At what strain along [001] under uniaxial stress does the density of ZrCo2Si2 (I4/mmm) come to 6.740 g/cm³, within 0.007 g/cm³? The runs below, done with PET-OMAD-S in UPET 0.3.1, answer this. I should say that runs are possible at -1.5, 0, +1.5 and +3 % and at nothing in between.

I started at 0 %, which gave 6.702 g/cm³. Up to now the value is too low. It is known that stretching a crystal usually lowers its density. Following that, the search moves on to -1.5 %, where the result is 6.745 g/cm³. That meets the target within the tolerance, so there was no need to go further. In all, the search used two runs.